### Search among crystals that contain thorium by longitudinal speed of sound

Using the unnamed code and PBEsol, the longitudinal speed of sound of 12 crystals that contain thorium is calculated one candidate at a time until a value of 6.22 km/s within 0.10 km/s is found. Values of volume per atom from earlier calculations are available for all candidates. They are given below.

| candidate | structure | volume per atom (Å³) |
|---|---|---|
| ThTeO | P4/nmm | 21.02 |
| Th2SiGeO8 | I-4m2 | 13.81 |
| Th3ScAs4 | Pm-3m | 25.26 |
| ThIn4C4 | I4/m | 15.99 |
| ThGeTe | I4/mmm | 26.25 |
| ThYNi4B4C2 | Cmmm | 10.92 |
| ThAl | Cmcm | 25.85 |
| ThRu2 | cubic Laves | 18.07 |
| ThAl4C4 | I4/m | 12.38 |
| ThP | CsCl type | 21.58 |
| ThInTe | P4/nmm | 28.44 |
| ThAs | CsCl type | 23.39 |

Among crystals that contain thorium, a larger volume per atom has mostly gone with a lower longitudinal speed of sound in earlier results. The choice of candidate is guided by this.

The first candidate is Th3ScAs4, with a calculated longitudinal speed of sound of 4.45 km/s.

With the result too low, ThRu2 is calculated next, as its volume per atom of 18.07 Å³ is smaller. The value obtained is 3.98 km/s.

The result for ThRu2 moved away from the target, against the rule of thumb, so the volume per atom is not all that counts. The search is continued. A smaller volume per atom is sought because the last value is too low. The candidate ThYNi4B4C2 (10.92 Å³) is taken and gives 6.23 km/s.

The crystal sought is thereby found, and no further candidates are examined.